### Finding the biaxial strain in the (100) plane that gives TaWMoP3 (Cm) a chosen volume per atom

We look for the biaxial strain in the (100) plane at which TaWMoP3 (Cm) has a volume per atom of 14.60 Å³, within 0.03 Å³, using PBE in VASP. Only the settings -3, -2, -1 and 0 % are available for runs.

At 0 %, the first result is 15.03 Å³.

So far the result is too high, and stretching a crystal usually gives it more volume. That points to −2 % as the next setting. It gives 14.61 Å³. This is within the tolerance, so the search ends here.